# Screening films that contain nitrogen by band gap

We have 10 films that contain nitrogen and want the one whose band gap is 3.654 eV, give or take 0.100 eV. Using PBEsol in VASP, we compute the band gap candidate by candidate.

Here is the mean nearest-neighbour distance for each candidate, taken from earlier calculations.

```
candidate        crystal structure                   film  mean nearest-neighbour distance (Å)
ZrHf2CN2(10-10)              P-3m1                  5.6 Å                                2.061
ScAlGaN3(110)                 I4mm                  4.3 Å                                2.031
BN(10-10)                        –  9 Å, B at the surface                                1.497
AlGaPN(11-20)                    –  8 Å, N at the surface                                2.032
TaNbCN(11-20)                 R-3m                  4.7 Å                                2.138
HfTiN2(11-20)                P-6m2                  6.0 Å                                2.020
GaAlN2(100)                 Pmn2_1                  9.4 Å                                1.861
ZnSiN2(11-20)                 P3m1                  4.6 Å                                1.753
Hf4CN(010)                    Cmmm                 11.3 Å                                2.213
NbVN2(11-20)                  P3m1                  7.7 Å                                1.893
```

Among films that contain nitrogen, a larger mean nearest-neighbour distance mostly goes with a smaller band gap, according to earlier results. That helps us pick the next candidate. The first candidate, TaNbCN(11-20), comes out at 0.000 eV. Below the target, so we choose BN(10-10), whose mean nearest-neighbour distance of 1.497 Å is smaller, and obtain 3.689 eV. That is within the tolerance, so the search is over.